### Searching iodine-doped crystals that contain tellurium for a target change in volume per atom

The question here is which of 11 iodine-doped crystals that contain tellurium has a change in volume per atom of 0.828 %, within 0.060 %, with the change in volume per atom calculated for one candidate at a time at the rVV10 level in the unnamed plane-wave code.

The table below lists the distance to the site's neighbours of each candidate, taken from earlier calculations.

| candidate | crystal structure | defect | mean distance to neighbours (Å) |
|---|---|---|---|
| Zr3Te2 | I4/mmm | I-doped, cell of 25 atoms | 3.058 |
| Sc2GeSb2Te7 | P3m1 | I-doped, cell of 36 atoms | 3.062 |
| Zr4Te3Se3S2 | P3m1 | I-doped, cell of 36 atoms | 3.020 |
| Hf3Te4S2 | P3m1 | I-doped, cell of 36 atoms | 2.983 |
| Ge4TeSeS2 | Pm | I-doped, cell of 32 atoms | 3.057 |
| SnSb2Te4 | R-3m | I-doped, cell of 28 atoms | 3.259 |
| Hf3Te2 | I4/mmm | I-doped, cell of 25 atoms | 3.058 |
| Pt5Te2Se8 | P3m1 | I-doped, cell of 60 atoms | 2.778 |
| Bi3SbTe5Se | R3m | I-doped, cell of 40 atoms | 3.254 |
| SnPbTeSe2 | R3m | I-doped, cell of 35 atoms | 3.343 |
| Hf4TaTe4S6 | P-3m1 | I-doped, cell of 60 atoms | 2.967 |

Among iodine-doped crystals that contain tellurium, earlier results indicate that a larger distance to the site's neighbours mostly goes together with a larger change in volume per atom, which served as a guide in selecting the next candidate. Beginning with I-doped Ge4TeSeS2, one obtains a change in volume per atom of −0.062 %. As the result falls short of the target, the search turns to a crystal with a larger distance to the site's neighbours, namely I-doped SnSb2Te4 (3.259 Å), and obtains 1.496 %. Because the last value is too high, I-doped Sc2GeSb2Te7 is chosen next for its smaller distance to the site's neighbours of 3.062 Å, yielding 0.865 %. With a result of 0.865 %, I-doped Sc2GeSb2Te7 satisfies the target of 0.828 %, and the search ends after three runs.